Tuning of NbPCl (P-6m2) toward a target volume per atom by means of the pressure

The question addressed here is which pressure yields a volume per atom of 17.75 Å³ for NbPCl (P-6m2), within 0.08 Å³. It is answered by vdW-DF-C09 calculations in SIESTA. Runs are possible at 0, 1.5, 3 and 6 GPa only, and no other settings were considered.

The initial run is performed at 6 GPa and gives 17.13 Å³.

Because pressure lowers the volume per atom, and the current value is too low, the search was moved to 3 GPa. There, 17.77 Å³ was obtained. The result therefore agrees with the target of 17.75 Å³ within the tolerance, so no further runs were made. In total, two runs were required.